Target: a formation energy of -0.5459 eV/atom, within 0.1000 eV/atom. Candidates: 15 crystals that contain strontium. Each is calculated in turn with PBEsol in Quantum ESPRESSO. The mean atomic mass is available for all candidates. The table shows it.

\begin{tabular}{lrr}
\hline
candidate & structure & mean atomic mass (u) \\
\hline
SrSc2TiO6 & R32 & 32.14 \\
Sr3Ga2O6 & I4/mmm & 45.30 \\
Sr3Ru2O7 & I4/mmm & 48.08 \\
SrZn2SbAs & P3m1 & 83.01 \\
BaSr3Te4 & Pm-3m & 113.82 \\
SrCaTiMnO6 & Pmmm & 32.65 \\
BaSrScSbO6 & R3 & 48.77 \\
SrCaMn2O6 & P4/mmm & 33.36 \\
Sr2HgPdO4 & P4/mmm & 68.28 \\
Sr2ZrHfO6 & R3m & 54.09 \\
BaSrPb2O6 & P4/mmm & 73.53 \\
SrCaZr2O6 & Amm2 & 40.61 \\
SrNbO3 & P4/mbm & 45.70 \\
Ba3Sr3Zn2N6 & P-6 & 63.55 \\
SrHfC3N6 & R3 & 35.11 \\
\hline
\end{tabular}

Earlier results for crystals that contain strontium show a trend. Those with a higher mean atomic mass mostly have a higher formation energy. This guides the choice of candidates. Run 1: SrHfC3N6. Result: -0.7081 eV/atom. Since the value is too low, SrCaZr2O6 follows. Its mean atomic mass of 40.61 u is higher. The calculation gives -3.3077 eV/atom. With SrCaZr2O6, the value moved the wrong way. So the mean atomic mass alone does not decide the outcome. Since the value is too low, SrZn2SbAs follows. Its mean atomic mass of 83.01 u is higher. The calculation gives -0.5392 eV/atom. Its value meets the target of -0.5459 eV/atom within the tolerance. The search stops with this crystal.